# How the pressure can bring Al5BP3N3 (Cm) to a wanted mean nearest-neighbour distance

The aim of this part is to find the pressure at which the mean nearest-neighbour distance of Al5BP3N3 (Cm) reaches 1.941 Å, to within 0.002 Å, using PET-OMat-S calculations in UPET 0.3.1. Only the settings 0, 3, 6 and 12 GPa were available for the runs.

A first run was made at 0 GPa and gave 1.959 Å. Physics gives a clear hint here: pressure usually brings the atoms closer together. With the value too high, the next setting to try was 6 GPa, and it produced 1.935 Å. With the target between the results for 0 GPa and 6 GPa, the setting 3 GPa, which lies between these two, was tried next and gives 1.946 Å. Neither 3 GPa nor 6 GPa meets the tolerance, although the target of 1.941 Å lies between their results and the two settings are neighbours. The closest result is 1.946 Å, from 3 GPa. Drawing a straight line between both results gives about 4.4 GPa for the target.

To give a complete picture, the runs are set out below in the same order in which they were made.

| pressure (GPa) | mean nearest-neighbour distance (Å) |
|---|---|
| 0 | 1.959 |
| 6 | 1.935 |
| 3 | 1.946 |